TaNbAsP (Imm2): setting the Fermi velocity through the choice of biaxial strain in the (010) plane

I searched for the biaxial strain in the (010) plane that gives TaNbAsP (Imm2) a Fermi velocity of 3.673 ×10⁵ m/s, accepting a deviation of 0.030 ×10⁵ m/s. All runs used PBEsol with GPAW. The available settings are limited to -3.6, -2.4, -1.2 and 0 %, so the answer has to be taken from among these.

At 0 %, the calculation gives 3.231 ×10⁵ m/s.

Since the starting point was an extreme setting and the result was too low, the search can only move in one direction. The next candidate is -1.2 %, and it yields 3.504 ×10⁵ m/s.

Linearly, the target would be reached at about -1.9 %. The nearest setting available is -2.4 %, and it yields 3.682 ×10⁵ m/s.

That is close enough to the target of 3.673 ×10⁵ m/s, and the search concludes after three runs.